To establish the biaxial strain in the (0001) plane that gives Cs2O (R-3m) a minimum direct gap of 1.426 eV, within 0.004 eV, a series of WC calculations is run in Quantum ESPRESSO. Calculations are available only at -1, 0, +1 and +2 %.

Initially, a run is made at +1 %. It returns 1.435 eV. The value lies above the target, but with only one point the direction in which to proceed is undetermined. A run at +2 % gives 1.425 eV.

This is within the tolerance of the target, and the search ends here. Interpolated between the calculated points, exactly 1.426 eV would be attained at about +1.90 %.